Among 10 crystals that contain hafnium, a crystal with an effective electron mass of 0.835 mₑ, within 0.030 mₑ, was sought. Candidates were calculated one after another with optB88-vdW in SIESTA. These calculations were based on structures that had earlier been relaxed with r2SCAN. For each candidate, the minimum direct gap from earlier calculations is collected in the table below.

| candidate | structure | minimum direct gap (eV) |
|---|---|---|
| HfGe3O8 | P-42m | 1.9 |
| Sr2HfPbO6 | Fm-3m | 2.5 |
| MgHfO3 | P4mm | 2.6 |
| HfSnO3 | cubic perovskite | 1.9 |
| HfSn3O8 | P-42m | 1.8 |
| HfSi2GeO8 | P3 | 4.8 |
| HfTi3O8 | P-42m | 2.5 |
| HfPbO3 | cubic perovskite | 2.5 |
| HfGeO3 | cubic perovskite | 1.9 |
| SrHfO3 | cubic perovskite | 4.0 |

Previous results for crystals that contain hafnium indicated that the minimum direct gap and the effective electron mass mostly rose together, with a larger minimum direct gap usually meaning a larger effective electron mass. This informed the selection. The first candidate was HfSnO3, whose effective electron mass came out as 0.257 mₑ. This was too low, so a crystal with a larger minimum direct gap was tried next: MgHfO3, with a minimum direct gap of 2.6 eV. It gave 0.405 mₑ. A straight line through the last two results gave about 4.6 eV for the minimum direct gap at the target. The candidate left closest to this was HfSi2GeO8, at 4.8 eV, and it gave 0.925 mₑ. This was too high, so a crystal with a smaller minimum direct gap was tried next: SrHfO3, with a minimum direct gap of 4.0 eV. It gave 0.469 mₑ. No candidate was found to meet the requirement. From the computed values and the search rule, the minimum direct gap of the wanted crystal was expected to lie between 4.0 eV and 4.8 eV. None of the candidates not yet calculated fell there. The best result remained 0.925 mₑ, obtained for HfSi2GeO8, after four runs in total.